### Finding the pressure that gives BaZrAl4Au4 (P4mm) the lattice parameter c we want

The question here is at which pressure the lattice parameter c of BaZrAl4Au4 (P4mm) reaches 10.50 Å, within 0.01 Å. We'll answer it with MACE-MPA-0 calculations in MACE 0.3.16. We can only run it at 0, 2, 4, 6 and 8 GPa, so those are the settings to pick from.

The first run, at 0 GPa, gives 10.77 Å.

The value so far is too high, and we know that pressure usually shortens the lattice parameters. That points us to 4 GPa, which gives 10.60 Å.

If you draw a straight line through the last two points, it reaches the target near 6.4 GPa. So we go to 6 GPa, the closest available, and get 10.55 Å.

From a straight line through the last two runs, the target should be around 8.0 GPa. We run at 8 GPa, the nearest available setting, and get 10.50 Å.

This is close enough to 10.50 Å, within the tolerance, so the search is done after four runs.

Here are all the runs from above, in the order we did them.

| pressure (GPa) | c (Å) |
|---|---|
| 0 | 10.77 |
| 4 | 10.60 |
| 6 | 10.55 |
| 8 | 10.50 |